**Minimum direct gap of Zn2TeSe (R3m) as a function of strain along [0001] under uniaxial stress**

Target: minimum direct gap of Zn2TeSe (R3m) at 0.95 eV ± 0.01 eV. Variable: strain along [0001] under uniaxial stress. Method r2SCAN, program GPAW. Runs are available only at 0, +1, +2 and +3 %.

Initial setting 0 %, result 1.08 eV. Result of the first run is above the target. That run already sat at the limit of the range, so the search can only move one way. +1 % gives 1.04 eV.

From a linear fit to the last two runs, target near +3.2 %. Closest setting +3 % gives 0.95 eV. +3 % gives 0.95 eV, which meets the target of 0.95 eV. Three runs in total.

Summary of all runs above, oldest first:

```json
[
  {"strain (%)": 0, "minimum direct gap (eV)": 1.08},
  {"strain (%)": 1, "minimum direct gap (eV)": 1.04},
  {"strain (%)": 3, "minimum direct gap (eV)": 0.95}
]
```